This page records a search among 12 films with (11-20) faces for a surface energy of 0.634 J/m² (tolerance 0.030 J/m²). Each candidate was calculated individually with PET-MAD-S 1.6 as implemented in UPET 0.3.1.

The table below gives, for each candidate, the mean nearest-neighbour distance obtained in earlier calculations.

```json
[
  {"candidate": "TiWCN(11-20)", "crystal structure": "P3m1", "film": "5.7 Å", "mean nearest-neighbour distance (Å)": 2.047},
  {"candidate": "GePbC(11-20)", "crystal structure": "P-3m1", "film": "5.8 Å", "mean nearest-neighbour distance (Å)": 1.998},
  {"candidate": "Mg2Zn3S5(11-20)", "crystal structure": "R3m", "film": "7.7 Å", "mean nearest-neighbour distance (Å)": 2.309},
  {"candidate": "MgHgTeSe(11-20)", "crystal structure": "P3m1", "film": "8.9 Å", "mean nearest-neighbour distance (Å)": 2.624},
  {"candidate": "GaBSbAs(11-20)", "crystal structure": "R3m", "film": "7.7 Å", "mean nearest-neighbour distance (Å)": 2.188},
  {"candidate": "AlInBi2(11-20)", "crystal structure": "R-3m", "film": "6.4 Å", "mean nearest-neighbour distance (Å)": 2.908},
  {"candidate": "CaCdAsCl(11-20)", "crystal structure": "P-6m2", "film": "7.0 Å", "mean nearest-neighbour distance (Å)": 2.632},
  {"candidate": "CdSnTeSe(11-20)", "crystal structure": "R3m", "film": "8.7 Å", "mean nearest-neighbour distance (Å)": 2.716},
  {"candidate": "GaInP2(11-20)", "crystal structure": "P3m1", "film": "8.0 Å", "mean nearest-neighbour distance (Å)": 2.382},
  {"candidate": "In2TeC(11-20)", "crystal structure": "R3m", "film": "3.9 Å", "mean nearest-neighbour distance (Å)": 2.278},
  {"candidate": "GaInAsN(11-20)", "crystal structure": "P3m1", "film": "3.8 Å", "mean nearest-neighbour distance (Å)": 2.025},
  {"candidate": "AlAs(11-20)", "crystal structure": "wurtzite", "film": "4.0 Å", "mean nearest-neighbour distance (Å)": 2.393}
]
```

Within films with (11-20) faces, the mean nearest-neighbour distance and the surface energy have mostly moved in opposite directions in earlier results, those with a larger mean nearest-neighbour distance having a lower surface energy. The next candidate is chosen accordingly.

The value obtained for CaCdAsCl(11-20), the starting candidate, is 0.290 J/m². To raise the result, a candidate with a smaller mean nearest-neighbour distance is needed. MgHgTeSe(11-20), at 2.624 Å, gives 0.249 J/m². Contrary to the rule of thumb, the result for MgHgTeSe(11-20) moved away from the target, so the mean nearest-neighbour distance is evidently not the only factor. The search continues. As the result falls short of the target, the search moves to a smaller mean nearest-neighbour distance. The next candidate, GaInP2(11-20) (2.382 Å), yields 0.640 J/m². This crystal meets the target within the tolerance and is the one sought.